## Matching a wanted formation energy within crystals of 5 elements

Among 15 crystals of 5 elements, find one with a formation energy of −1.51 eV/atom (tolerance 0.09 eV/atom). Calculations: PBEsol in the unnamed plane-wave code, one candidate per run.

Previous calculations provide the volume per atom for each candidate, listed below.

| candidate | volume per atom (Å³) |
|---|---|
| Al2GaIn3As4P2 (P1) | 24.368 |
| MnCuAgSnSe4 (I-4) | 24.293 |
| AlGaInBP4 (Pm) | 18.907 |
| CsRbTi4P2C2 (I4mm) | 23.229 |
| MgAg2GeSe2S2 (Fmm2) | 23.465 |
| MgGaInSnN4 (Pm) | 13.617 |
| HfNbVWO8 (Pmmm) | 11.373 |
| MgZn3SiSnO8 (R3m) | 10.579 |
| LaYSc8Ga2N12 (C2/m) | 11.895 |
| CuAg2C3S3N3 (Cm) | 19.784 |
| CaZrTiPbO6 (Pmm2) | 13.281 |
| YMgGaSnN4 (Pm) | 14.156 |
| Cs2GePbIBr5 (I4mm) | 37.687 |
| ZrTiSnPbO6 (R3m) | 13.317 |
| TiVMnFeO6 (R3) | 9.995 |

Among crystals of 5 elements, those with a larger volume per atom have mostly had a higher formation energy in earlier results. That guides which candidate to try. First up: Cs2GePbIBr5, giving −1.29 eV/atom. Above the target. A smaller volume per atom is tried with Al2GaIn3As4P2 (24.368 Å³), which gives −0.31 eV/atom. The result of Al2GaIn3As4P2 moved away from the target, so the volume per atom is only part of the picture. Since the value is too high, the next candidate is YMgGaSnN4, whose volume per atom is smaller (14.156 Å³). Result: −0.67 eV/atom. Since the value is too high, the next candidate is TiVMnFeO6, whose volume per atom is smaller (9.995 Å³). Result: −2.14 eV/atom. By a linear estimate the target needs a volume per atom of about 11.778 Å³. I ran LaYSc8Ga2N12 (11.895 Å³), the nearest remaining, and got −1.50 eV/atom. This crystal fits, so the search stops.